Calculations with PBE in CP2K are used to find, among 15 crystals of space group R3m that contain tungsten, one whose density equals 10.45 g/cm³ within 0.10 g/cm³. One candidate is calculated at a time. The mean atomic mass, known for all candidates, is given in the table below.

```
candidate  mean atomic mass (u)
NbWSiC                     79.2
TaWCN                      97.7
TiAlWC                     67.7
TiVWC                      73.7
VWCO                       65.7
Ta3V8W                     94.5
TaNb3WC5                   70.4
TiNb3WC5                   57.0
VWCS                       69.7
TiWGeC                     79.1
HfNb3WC5                   70.1
WSiC2                      59.0
TiWSiC                     68.0
VWCN                       65.2
ZrNb3WC5                   61.4
```

The search draws on a tendency seen in earlier results for crystals of space group R3m that contain tungsten, where those with a higher mean atomic mass mostly also have a higher density.

The first candidate is VWCS, with a density of 9.36 g/cm³.

Since the result is below target, TiWGeC is chosen for its higher mean atomic mass of 79.1 u. It gives 9.61 g/cm³.

Too low, so the search moves to a higher mean atomic mass. NbWSiC, with 79.2 u, gives 9.61 g/cm³.

This result is too low. A crystal with a higher mean atomic mass is therefore next. This is Ta3V8W, with a mean atomic mass of 94.5 u. It gives 10.50 g/cm³.

This value lies within the tolerance, which identifies the crystal sought. The search stops after four runs.